Which share of Pt replaced by Au gives Pt (fcc) the Young's modulus I wanted

I wanted to find the share of Pt replaced by Au at which Pt (fcc) has a Young's modulus of 74.55 GPa, give or take 2.00 GPa, and used PBEsol in VASP to get there. Runs are only possible at 0, 25, 50, 75 and 100 %, so I'll stick to those.

My first run was at 100 %, which gives 67.86 GPa. A run at one limit of the range gave a value that is too low. The search can only move inward from there. Next comes 50 %, with a result of 117.00 GPa. The target falls between 50 % and 100 %. At 75 %, between them, I get 73.77 GPa. That falls inside the tolerance, and the search took three runs in total.